# Going through crystals of two elements to hit a chosen mean nearest-neighbour distance

The question is which of 15 crystals of two elements reaches a mean nearest-neighbour distance of 1.14 Å, give or take 0.05 Å. Each candidate gets its own optB88-vdW calculation in VASP 6.6.1. Here's the mean atomic mass of each candidate, which we already know:

```
candidate    structure  mean atomic mass (u)
NiSe2             Pnnm                    72
PdBi2           I4/mmm                   175
InP        zinc blende                    73
TaMo              Cmmm                   138
Se2C              Pa-3                    57
NaB           P6_3/mmc                    17
Li3Bi            Fm-3m                    57
CdO          rock salt                    64
HfNi2      cubic Laves                    99
GeO2          P4_12_12                    35
NbMo3             Cmmm                    95
Ta3Pt            Pm-3n                   184
MoGe             P2_13                    84
CO2             rutile                    15
MgAg3       Cu3Au type                    87
```

Earlier results for crystals of two elements show that those with a higher mean atomic mass mostly have a larger mean nearest-neighbour distance. We can use that to guide the choice. Our first calculation is for NaB, and it gives 2.14 Å. Too high. Next is CO2, whose mean atomic mass is lower at 15 u, and it gives 1.17 Å. This one meets the target of 1.14 Å within the tolerance, which makes it the crystal we were after.